**Pressure as a handle on the band gap of RbCl (rock salt)**

The question here is which pressure brings the band gap of RbCl (rock salt) to 5.69 eV, with a tolerance of 0.04 eV. The runs were done with PBE in Elk 10.4.9. All calculations start from structures relaxed with r2SCAN. We can run the calculations at 0, 1.5, 3, 4.5 and 6 GPa, and at no other settings.

The search begins with a run at 0 GPa, which gives 4.96 eV. Starting from an extreme setting gave a value that is too low. That leaves settings on one side only, and the next run, with 1.5 GPa, gives 5.20 eV. A straight line through the two latest results hits the target at about 4.6 GPa. The closest setting is 4.5 GPa, with a result of 5.56 eV. A straight line through the last two runs reaches the target at about 5.6 GPa. The nearest available setting is 6 GPa, which gives 5.70 eV. That is close enough to the target of 5.69 eV, and the search stops.